**Step by step: matching a target bulk modulus among crystals of space group Pm-3m**

Here we search among 13 crystals of space group Pm-3m for a bulk modulus of 165 GPa. A result within 10 GPa counts as a match. We calculate the candidates one after another with r2SCAN in the unnamed code.

For each candidate, the volume per atom is already known from earlier calculations. The table that follows lists them.

```
candidate  volume per atom (Å³)
TaO                        12.4
Pb4SeS3                    27.4
Zr4CN3                     12.3
Sc3ZrN4                    11.5
ZrIn3N4                    12.8
Ti3SnC                     15.1
K4I3Cl                     41.8
Zr4Se3S                    19.9
Ca3GeP                     30.9
Ce3ZrO8                    12.8
NbO                        12.5
Ta3WC4                     10.9
VO                          9.8
```

Earlier results for crystals of space group Pm-3m show that those with a larger volume per atom mostly have a lower bulk modulus. We can use this to guide our choice among the candidates.

The first candidate is Zr4CN3. Its bulk modulus comes out as 256 GPa. The result is above the target. Moving to a larger volume per atom leads to Zr4Se3S, whose volume per atom is 19.9 Å³. The calculation gives 121 GPa. A straight line through the last two results puts the target at a volume per atom of about 17.4 Å³. Of the candidates left, Ti3SnC comes nearest, with 15.1 Å³, and it gives 159 GPa. This falls within the tolerance, so the search is complete after three runs, and this crystal is our answer.